## Search over biaxial strain in the (001) plane for a chosen volume per atom of CaLi2GeO4 (I-42m)

Target: a volume per atom of 10.93 Å³ for CaLi2GeO4 (I-42m), within 0.02 Å³. Calculations with r2SCAN in VASP search over biaxial strain in the (001) plane. Available settings for runs: 0, +1.5, +3 and +4.5 %, and none in between.

At +4.5 %, the result is 11.27 Å³. Because stretching a crystal usually gives it more volume, a value that is too high points to +1.5 %. That setting gives 10.93 Å³. That is close enough to 10.93 Å³, within tolerance, so no further run is made.